This search looks through 13 crystals of space group R-3m for a Fermi velocity of 11.1 ×10⁵ m/s, within 0.3 ×10⁵ m/s. I ran PBE calculations in Quantum ESPRESSO for one candidate after another. The table below lists the mean atomic mass of each candidate, which was already known.

| candidate | mean atomic mass (u) |
|---|---|
| LiCu | 35.24 |
| Ti2SiN | 34.46 |
| LiAu | 101.95 |
| Mn2NF | 35.72 |
| RuMo | 98.51 |
| HfAlC2 | 57.37 |
| HgPb | 203.89 |
| InAg2 | 110.19 |
| Nb2CO | 53.46 |
| LiAg | 57.41 |
| NaVS2 | 34.51 |
| TiCu | 55.71 |
| CoPtO2 | 71.50 |

Earlier results for crystals of space group R-3m link the two properties: a higher mean atomic mass mostly means a higher Fermi velocity. I pick the candidate accordingly. Starting candidate: Ti2SiN, result 4.0 ×10⁵ m/s. The result is below the target. Next came InAg2, with a higher mean atomic mass of 110.19 u, which gave 11.0 ×10⁵ m/s. The calculation for InAg2 gave 11.0 ×10⁵ m/s, which meets the target of 11.1 ×10⁵ m/s. The search took two runs.